The aim is to find the biaxial strain in the (001) plane that gives Ga3AlN4 (Pm) a volume per atom of 11.447 Å³, to within 0.030 Å³. We run calculations with PET-OMat-S in UPET 0.3.1 to find it. The runs are limited to -1, 0, +1 and +2 %.

The first run is at +1 %. It gives 11.633 Å³. The result was too high, so the setting had to change. From physics, stretching a crystal usually gives it more volume. This points to −1 %, which gave 11.297 Å³.

The last two runs give a linear estimate of about −0.1 %. The nearest available setting is 0 %. It gives 11.465 Å³. That is close enough to the target of 11.447 Å³. The search stops here.

The next table shows every run in the order it was done.

```
strain (%),volume per atom (Å³)
1,11.633
-1,11.297
0,11.465
```